At which strain along [11-20] under uniaxial stress does the volume per atom of Mo2TeSe3 (P3m1) come to 20.50 Å³, within 0.01 Å³? Calculations with LDA in VASP are used to answer this. Only the following settings can be computed: -1.5, -1, -0.5 and 0 %.

The search begins at −1 %, which gives 20.44 Å³. The value so far is too low. Since stretching a crystal usually gives it more volume, the next setting is −0.5 %, which gives 20.50 Å³. The result lies close enough to the target of 20.50 Å³, so no further run is needed.